Setting the biaxial strain in the (0001) plane to obtain a given mean nearest-neighbour distance for Pb2TeSe (R-3m)

We ask at which biaxial strain in the (0001) plane the mean nearest-neighbour distance of Pb2TeSe (R-3m) reaches 3.172 Å within 0.001 Å, and answer this with PET-OMat-S calculations in UPET 0.3.1. We compute this quantity only at -1, -0.5, 0, +0.5 and +1 %.

A first calculation at 0 % gives 3.164 Å. With the current value too low, we turn to +0.5 %, because stretching a crystal usually moves its atoms apart. This run yields 3.168 Å. A straight line through the last two runs reaches the target at about +1.00 %. The nearest available setting, +1 %, gives 3.172 Å. This result lies within the tolerance, and the search ends.